Target: density of states near the Fermi level of 0.297 states/eV per atom, within 0.040 states/eV per atom, among 12 crystals that contain iridium. Method r2SCAN, program GPAW 26.7.0, one candidate per run. Relaxation of the structures had been done with PBEsol in advance.

The mean atomic mass, already known, is listed for each candidate:

```
candidate,mean atomic mass (u)
Cu3Ir (I4/mmm),96
IrW (Pmma),188
NiIrSiGe (Pmn2_1),88
NiIrSiGe (Pm),88
Li2GaIr (F-43m),69
Mn2Au3Ir3 (P-4m2),160
PtIr3Si3Ge (Pm),116
CuIr (P4/mmm),128
Pd2IrRuGe2 (P-6m2),109
LaIrSi3 (I4mm),83
NiIr2Ru (P3m1),136
NiIrSi (half-Heusler),93
```

Previous results show that, for crystals that contain iridium, the mean atomic masses and densities of states near the Fermi level mostly rise together: a higher mean atomic mass goes with a higher density of states near the Fermi level. The choice was made accordingly.

For Pd2IrRuGe2, taken first, the density of states near the Fermi level is found to be 0.685 states/eV per atom. Since the result is too high, Li2GaIr follows, its mean atomic mass being lower at 69 u. It gives 0.272 states/eV per atom. The crystal sought is therefore this one. No further candidates were examined.